This section searches 15 crystals that contain antimony for one with an elastic constant C33 of 30.04 GPa to within 5.00 GPa, calculating the elastic constant C33 of each candidate in turn with SevenNet-l3i5 in SevenNet.

The candidates and their volume per atom, taken from earlier calculations:

```
candidate    structure  volume per atom (Å³)
Al2GaSbAs2       I-4m2                  26.1
Li3SbTe3S          R3m                  34.6
Al2SbAs           P3m1                  26.9
Ba2GaSbO6       P4/mmm                  13.9
GeSb2Te2Se2       R-3m                  27.9
AlGa4InSb6        P3m1                  31.1
CsLaSb2O7       P4/mmm                  16.4
In2SbAs           P3m1                  33.0
Ga4Sb2AsP          R3m                  25.5
AlB6Sb7             R3                  20.0
AlCo2Ag2Sb        P3m1                  16.8
TiAlSb2          P-4m2                  30.9
GaSbO4          P3_121                  16.4
AlGa3Sb2As2      P-4m2                  26.8
SrCa2Sb2         P-3m1                  36.5
```

Trend for crystals that contain antimony from earlier results: larger volume per atom, mostly lower elastic constant C33. The search follows this trend.

Starting with GaSbO4 gives 56.36 GPa.

Above target, so the next choice is AlB6Sb7, with a larger volume per atom of 20.0 Å³. It yields 159.60 GPa.

Contrary to the rule, AlB6Sb7 lies further from the target than the previous candidate, so the volume per atom does not determine the result alone. Since the result exceeds the target, the search turns to SrCa2Sb2, whose volume per atom is larger, at 36.5 Å³. Its result is 32.38 GPa.

With a deviation from 30.04 GPa inside the tolerance, this crystal is the one sought.